Adjusting the biaxial strain in the (001) plane to reach a required strain normal to the plane of Mg2Zn5CdO8 (Cm)

The question is at which biaxial strain in the (001) plane the strain normal to the plane of Mg2Zn5CdO8 (Cm) reaches 1.2 %, within 0.1 %. This is answered by calculations with PBEsol in VASP. Apart from -1, -0.5, +0.5 and +1 %, no settings are accessible to the runs.

Starting at +0.5 %, the result is -0.6 %.
The value so far is too low. Since a crystal that is stretched in a plane usually gets thinner across it, the next run uses -1 %, which gives 1.2 %.
The target of 1.2 % is thus met within tolerance, and the search stops here.